Here the biaxial strain in the (0001) plane is varied until the calculated mean nearest-neighbour distance of Ta2W2MoN5 (P3m1) lies within 0.0008 Å of 2.1918 Å. All runs use PBEsol in VASP. No runs can be made between the listed settings, which are 0, +0.8, +1.6 and +2.4 %.

A first calculation at +0.8 % yields 2.1860 Å.

The value obtained so far is too low. Because stretching a crystal usually moves its atoms apart, the search moves to +2.4 %, which gives 2.1968 Å.

The linear estimate from the last two runs is about +1.66 %. Taking the nearest available setting, +1.6 %, the calculation gives 2.1915 Å.

This meets the target within the allowed tolerance, and the search ends with three runs in total.